Which of the crystals of three elements reaches the wanted elastic constant C11

Which of 9 crystals of three elements has an elastic constant C11 of 285 GPa, within 6 GPa? The candidates were calculated one at a time with r2SCAN+rVV10 in VASP to answer this. The following table gathers the volume per atom of the candidates, taken from earlier calculations.

| candidate | volume per atom (Å³) |
|---|---|
| PtTeSe (P3m1) | 22.703 |
| Sc3PbB (Pm-3m) | 20.367 |
| Cd2SeS (P-4m2) | 26.842 |
| MoAsBr (R3m) | 20.684 |
| AlRu2W (Heusler) | 14.079 |
| Hf3Se5S (P3m1) | 24.696 |
| Ge3SnO6 (R3) | 14.150 |
| KNbO3 (cubic perovskite) | 12.676 |
| MgPbO2 (P4mm) | 17.172 |

The choice of candidates was guided by a trend seen earlier for crystals of three elements: where the volume per atom is larger, the elastic constant C11 is mostly lower.

The first candidate is Ge3SnO6, whose elastic constant C11 comes out as 208 GPa.

Being too low, the result leads to KNbO3, a candidate with a smaller volume per atom of 12.676 Å³. Its calculation gives 436 GPa.

A linear estimate from the two latest results places the target near a volume per atom of 13.652 Å³, so AlRu2W, whose volume per atom of 14.079 Å³ is the closest among those remaining, is next. It gives 285 GPa.

This crystal meets the target within the tolerance and ends the search.